Calculations with PET-OMAD-S in UPET 0.3.1 are used to find, among 13 crystals of space group R3m, one with a shear modulus of 24.0 GPa within 4.0 GPa. Each calculation treats a single candidate. Values of the volume per atom are available for every candidate from prior calculations. They are given in the table.

```json
[
  {"candidate": "W2Si3C5", "volume per atom (Å³)": 11.2},
  {"candidate": "ZnIn4P4S", "volume per atom (Å³)": 24.3},
  {"candidate": "TiCdP2", "volume per atom (Å³)": 21.8},
  {"candidate": "Ga4InAs2P3", "volume per atom (Å³)": 22.2},
  {"candidate": "ScVNO", "volume per atom (Å³)": 9.7},
  {"candidate": "Ga4InAs2N3", "volume per atom (Å³)": 16.3},
  {"candidate": "Si4GeCN8", "volume per atom (Å³)": 8.5},
  {"candidate": "Al4In3Sb4As3", "volume per atom (Å³)": 28.6},
  {"candidate": "Ga2In2Bi2SbAs", "volume per atom (Å³)": 31.5},
  {"candidate": "AlGa3P4", "volume per atom (Å³)": 20.2},
  {"candidate": "Ga4InAs5", "volume per atom (Å³)": 23.8},
  {"candidate": "Mg2Cd6Se5S3", "volume per atom (Å³)": 20.8},
  {"candidate": "NaScTeS", "volume per atom (Å³)": 23.5}
]
```

Within crystals of space group R3m, those with a larger volume per atom have in earlier results mostly shown a lower shear modulus. The next candidate is chosen with this in mind.

1. Starting with Ga4InAs2N3, one obtains 39.0 GPa.
2. The value lies above the target. Choosing a larger volume per atom, the next candidate is AlGa3P4 at 20.2 Å³, giving 44.3 GPa.
3. The result for AlGa3P4 moved away from the target, contrary to the rule of thumb, so the volume per atom alone does not determine the outcome. The search continues. Since the value is too high, the search moves to a larger volume per atom and takes NaScTeS (23.5 Å³), which yields 26.5 GPa.

This is the crystal that was looked for, and the search stops here.